At what share of F replaced by H does the formation energy of La4N3F3 (P2/m) come to -2.083 eV/atom, within 0.070 eV/atom? To find out, calculations were run with PBEsol in Quantum ESPRESSO. Calculations are available only at the settings 0, 33.3, 66.7 and 100 %.

At 0 %, the first calculation yields -2.534 eV/atom. The result of the first run, made at an end of the range, is too low. Only settings on one side are left, and 66.7 % comes next, giving -1.574 eV/atom.

A linear estimate from the last two results places the target near 31 %. The closest setting that can be used is 33.3 %, and it yields -2.054 eV/atom. That result is within the tolerance, and the search is complete after three runs.